A screen of crystals of space group P2/m for a target maximum zone-centre phonon frequency without LO shift

Candidates are calculated one after another until one has a maximum zone-centre phonon frequency without LO shift of 357 cm⁻¹, within 10 cm⁻¹. The pool holds 8 crystals of space group P2/m. The method is PET-OMat-S in UPET.

Earlier calculations provide the mean nearest-neighbour distance for all candidates. The table gives them.

| candidate | mean nearest-neighbour distance (Å) |
|---|---|
| NbWMo2 | 2.7602 |
| ZrNb7N8 | 2.1966 |
| In2Au3Pd2Si3 | 2.6074 |
| Hf5NbN6 | 2.2390 |
| TiNb7N8 | 2.1661 |
| Ti3VAl6Ni2 | 2.5674 |
| MnCoSb4 | 2.5767 |
| HfNb7N8 | 2.1907 |

For crystals of space group P2/m, the mean nearest-neighbour distance and the maximum zone-centre phonon frequency without LO shift tend to move in opposite directions. A larger mean nearest-neighbour distance usually means a lower maximum zone-centre phonon frequency without LO shift. The search uses this pattern.

First, TiNb7N8 is calculated. It gives 553 cm⁻¹. The value is too high. The search moves to a larger mean nearest-neighbour distance. For Ti3VAl6Ni2, with 2.5674 Å, the result is 372 cm⁻¹. If the last two results are joined by a straight line, the target corresponds to a mean nearest-neighbour distance of roughly 2.6007 Å. Among those not yet calculated, In2Au3Pd2Si3 (2.6074 Å) is nearest, and the result is 354 cm⁻¹. The crystal matches the target within the tolerance. No further candidates are needed.